Finding a target maximum zone-centre phonon frequency without LO shift among crystals of four elements

Which of these 16 crystals of four elements reaches a maximum zone-centre phonon frequency without LO shift of 634.74 cm⁻¹ within 30.00 cm⁻¹? Running them in turn with PBEsol in VASP.

Mean atomic mass is already known for every candidate. Listed below.

| candidate | mean atomic mass (u) |
|---|---|
| AlFePdRh (Pmmm) | 73.04 |
| Al2GaP2N (Imm2) | 33.27 |
| BaTi2SnO6 (Imm2) | 44.78 |
| Sc2SiGeO7 (Cm) | 27.51 |
| SiGe2SnO8 (Cmmm) | 35.00 |
| Pb5Te2SeS2 (I4mm) | 143.43 |
| CaLiAgS2 (I-4m2) | 43.80 |
| Cs2Ge2Br3Cl3 (Cm) | 75.71 |
| CdSnPbSe3 (P3m1) | 112.54 |
| AlAgSiS4 (I-4) | 41.60 |
| LaYAl2O6 (Imm2) | 37.78 |
| HfNb2CN2 (I4/mmm) | 67.39 |
| Sc2AlInN4 (P2/m) | 35.97 |
| K4NiPtH4 (P4/mmm) | 41.42 |
| Li3TaNb2O9 (Cm) | 35.44 |
| Al6SbAs3P2 (P3m1) | 47.53 |

We pick using a trend seen before in crystals of four elements. Those with a higher mean atomic mass mostly have a lower maximum zone-centre phonon frequency without LO shift. The trend is not assumed beyond crystals of four elements.

Run 1 is Sc2SiGeO7. Its maximum zone-centre phonon frequency without LO shift comes out at 1072.33 cm⁻¹.

Over target, so higher mean atomic mass next. Candidate HfNb2CN2, mean atomic mass 67.39 u. Result: 628.69 cm⁻¹.

This crystal is the one we wanted. Search done after two runs.